Among 9 crystals of space group P312, a crystal with a band gap of 3.53 eV within 0.10 eV is sought. The candidates are calculated one after another with LDA in SIESTA 5.4.2. The geometries used here had been obtained beforehand by relaxation with PBEsol. Known values of the mean atomic mass for the candidates are collected in the following table.

```
candidate  mean atomic mass (u)
CaHfMoO6                  45.61
CaMoSnO6                  38.97
CaTiMoO6                  31.10
CaCrMoO6                  31.56
CdCu2SnO4                 52.78
ScGaCu2O4                 38.22
Ti3GeO8                   28.69
CaZrMoO6                  35.92
Nb6CN2                    66.38
```

In earlier results for crystals of space group P312, crystals with a higher mean atomic mass were mostly found to have a smaller band gap, and this was taken into account in choosing the next candidate.

A value of 0.00 eV is found for the first candidate, Nb6CN2.

To raise the result, a crystal with a lower mean atomic mass is selected: CaCrMoO6 (31.56 u). Its calculation yields 0.00 eV.

This result is too low, so a crystal with a lower mean atomic mass is taken next: Ti3GeO8, with a mean atomic mass of 28.69 u. It gives 3.49 eV.

This crystal is therefore the one that was sought, and the search was concluded after three runs.